Question: at which shear strain between [1-100] and [11-20] does the mean nearest-neighbour distance of Al (P6_3/mmc) reach 2.791 Å, within 0.001 Å? We answer this with r2SCAN calculations in VASP. Runs can be done at 0, +0.75, +1.5 and +2.25 % and nowhere else. Any answer has to come from one of these settings.

The search begins at 0 %, with a result of 2.818 Å.
The opening run used one end of the settings. Its value is above what we want. Only the settings on one side can help now. With +1.5 %, the result is 2.800 Å.
A straight line through the last two points hits the target near +2.25 %. Running at +2.25 %, the closest setting, gives 2.791 Å.
The result falls within the tolerance. The search is done, with three runs in total.

The runs above are summed up in the next table. Rows follow the order of the runs.

\begin{tabular}{lr}
\hline
strain (\%) & mean nearest-neighbour distance (Å) \\
\hline
0 & 2.818 \\
1.5 & 2.800 \\
2.25 & 2.791 \\
\hline
\end{tabular}